How to pick, from crystals of four elements, a crystal with a chosen Young's modulus

Our question: among 14 crystals of four elements, which one has a Young's modulus of 168 GPa, to within 8 GPa? Each candidate is calculated separately with PET-OMat-S in UPET.

The table below lists the volume per atom of each candidate, taken from earlier calculations.

| candidate | structure | volume per atom (Å³) |
|---|---|---|
| In4BiSb2P | Pmm2 | 34.7 |
| CoNiRuSi6 | Imm2 | 13.8 |
| Lu3PdPt2Bi3 | Imm2 | 24.6 |
| TiTaAl9W | Fmm2 | 15.6 |
| Al3InAg4Se8 | C2 | 26.2 |
| YNbSN2 | P-6m2 | 15.2 |
| Na4Li8Hg3Pb | Pm-3m | 21.0 |
| AlGa3In2P6 | Pm | 22.6 |
| MnFeNi5Ru | Pmm2 | 11.5 |
| Mg3Cd3SeS5 | Cm | 25.2 |
| NaScInHg | P4/nmm | 23.3 |
| TaNb2W5C6 | Pm | 11.8 |
| Al3CoNiRu | P4mm | 12.5 |
| CoPdSiGe | Pmn2_1 | 14.1 |

When we look at earlier results for crystals of four elements, a larger volume per atom tends to go with a lower Young's modulus. That gives us a sensible way to choose.

Starting with TaNb2W5C6, we get a Young's modulus of 337 GPa. To bring the value down toward the target, we try Mg3Cd3SeS5, with a larger volume per atom of 25.2 Å³. The result is 48 GPa. A linear estimate from the last two results suggests a volume per atom of about 19.6 Å³. Among the crystals still left, Na4Li8Hg3Pb is nearest, at 21.0 Å³. Its result is 22 GPa. For Na4Li8Hg3Pb the value went the wrong way, which the rule of thumb did not predict. This shows the volume per atom is only part of the story, and the search continues. Since the value falls short, we look for a smaller volume per atom. Al3CoNiRu has 12.5 Å³, and its result is 241 GPa. From a linear estimate through the last two points, the target lay near a volume per atom of 15.3 Å³. The nearest candidate left was YNbSN2, with 15.2 Å³. Its result was 135 GPa. If the volume per atom and the result were linked by a straight line, the target would sit at about 14.4 Å³. We choose CoPdSiGe, whose volume per atom of 14.1 Å³ is closest, and get 164 GPa. The search ends with CoPdSiGe, at 164 GPa. That meets the target, and it needed six runs.